**Selecting from sulfur-doped crystals by substitution energy**

Target: a substitution energy of 4.30 eV, tolerance 0.20 eV, among 11 sulfur-doped crystals. The calculations use r2SCAN+D3(BJ) in the unnamed code and treat one candidate at a time.

Each candidate already has a calculated change in volume per atom. The values are these:

| candidate | crystal structure | defect | change in volume (%) |
|---|---|---|---|
| ScAlGa4N6 | Cm | S-doped, cell of 36 atoms | 3.7 |
| ZrHfTe2Se2 | P2/m | S-doped, cell of 24 atoms | -1.2 |
| AuSe | C2/m | S-doped, cell of 24 atoms | -0.7 |
| In3Se4 | R-3m | S-doped, cell of 28 atoms | -0.7 |
| HfSe2 | CdI2 type | S-doped, cell of 27 atoms | -0.6 |
| Si2GeN4 | Imma | S-doped, cell of 28 atoms | 5.2 |
| Cu2ZnSnSe4 | I-4 | S-doped, cell of 40 atoms | -0.7 |
| GaIn3TeSe3 | P3m1 | S-doped, cell of 32 atoms | -1.6 |
| WMoSe4 | P-6m2 | S-doped, cell of 24 atoms | -0.7 |
| Sb8Se3 | R-3m | S-doped, cell of 33 atoms | -0.6 |
| SrTiO3 | I4/mcm | S-doped, cell of 40 atoms | 3.3 |

In sulfur-doped crystals, a larger change in volume per atom usually comes with a higher substitution energy, according to earlier results. The search relies on this.

1. We start with S-doped Cu2ZnSnSe4. Its substitution energy comes out as -0.32 eV.
2. That is too low, so the next candidate has a larger change in volume per atom: S-doped Si2GeN4, at 5.2 %. It gives 4.20 eV.

This crystal meets the target of 4.30 eV. The search ends after two runs.